## Search over biaxial strain in its plane for a chosen mean nearest-neighbour distance of BN (single layer)

Runs with LDA in SIESTA are used to find the biaxial strain in its plane at which BN (single layer) reaches a mean nearest-neighbour distance of 1.436 Å. A deviation of up to 0.002 Å is accepted. Calculations are available only at -1.5, -0.75, 0, +0.75 and +1.5 %.

The first run is at 0 %. It gives 1.447 Å. A result that is too high calls for a change of setting. The change is chosen because stretching a crystal usually moves its atoms apart. -1.5 % is taken next. It yields 1.425 Å. A linear estimate from the last two runs puts the target near -0.75 %. The closest setting that can be used is -0.75 %. The run there gives 1.436 Å. The target of 1.436 Å is reached within the tolerance. The search ends after three runs.

The table below lists all runs described above, in the order in which they were made.

```
strain (%)  mean nearest-neighbour distance (Å)
0                                         1.447
-1.5                                      1.425
-0.75                                     1.436
```